Here the goal is a mean nearest-neighbour distance of 2.4125 Å for ZrCdBr2O2 (P4mm), within 0.0010 Å, and the setting to vary is pressure. All runs use PBE+D3(BJ) in VASP. The available runs are at 0, 1, 2 and 4 GPa, and computing at any other setting was not possible.

I began at 2 GPa and got 2.4249 Å. Given that pressure usually brings the atoms closer together and that the result is too high, 4 GPa is next. That run returned 2.4127 Å. Close enough: the result is within tolerance, and two runs were needed in total.